### Selection of crystals of space group Imm2 by effective electron mass

The aim was to find which of 10 crystals of space group Imm2 had an effective electron mass of 1.540 mₑ, within 0.030 mₑ. The effective electron mass was calculated for one candidate at a time with PBE in the unnamed code. Values of the band gap were available from earlier calculations for all candidates. They are collected in the table below.

```
candidate    band gap (eV)
SrTi2PbO6            2.389
ZnCd4Te5             0.627
Zn3CdHgSe5           0.384
CsAlBrF2             2.888
Ga3As2P              0.584
Ga5AsP4              1.216
ZnCd4S5              1.141
ZnCd4Se5             0.554
Mg5Hg2Te6Se          1.090
Zr3Hf3N8             0.745
```

For crystals of space group Imm2, earlier results indicated that the effective electron mass is mostly larger where the band gap is larger. This was used to pick candidates.

The first calculation, for Zn3CdHgSe5, gave an effective electron mass of 0.045 mₑ. This was too low, so a crystal with a larger band gap came next: CsAlBrF2, with a band gap of 2.888 eV. It gave 1.522 mₑ. This crystal satisfied the target within the tolerance, and no further candidates were checked.